The aim is to find the biaxial strain in the (110) plane at which the volume per atom of ScN (rock salt) reaches 11.096 Å³, within 0.020 Å³. Calculations with LDA in Quantum ESPRESSO are used to answer this. Calculations are available only at the settings -0.75, 0, +0.75 and +1.5 %.

At 0 %, the first calculation yields 10.844 Å³.

The value so far is too low. Since stretching a crystal usually gives it more volume, the next run used +1.5 %, which gave 11.096 Å³. The result falls within the tolerance, which ends the search after two runs.